We look for the strain along [1-100] under uniaxial stress that brings the uniaxial stress of Mo2SeS3 (P3m1) to -2.8 GPa (tolerance 0.3 GPa), calculating with MACE-MPA-0+D3(BJ) in MACE. Calculations can be done at -1, -0.5, +0.5 and +1 % and at no other setting.

The first run, at +1 %, gives 2.5 GPa.

We are too high at the moment. Since more stretching needs more tensile stress, -0.5 % is the sensible next step. It comes out at -1.3 GPa.

A straight line through the last two runs reaches the target at about -1.09 %. The nearest available setting is -1 %, which gives -2.6 GPa.

Good enough. The search is finished.